For SnPbO3 (cubic perovskite), the lattice parameter a depends on the pressure. The aim is to find the setting that gives 4.034 Å within a tolerance of 0.003 Å, and PBEsol calculations in GPAW are used for this. The settings at which a calculation may be performed are restricted to 0, 2, 4 and 8 GPa.

The search is begun at 0 GPa, where 4.066 Å is found.

It is known that pressure usually shortens the lattice parameters. With the current value too high, the setting is therefore moved to 4 GPa, and 4.035 Å is obtained.

The target of 4.034 Å is thus met within the tolerance, and the search is complete after two runs.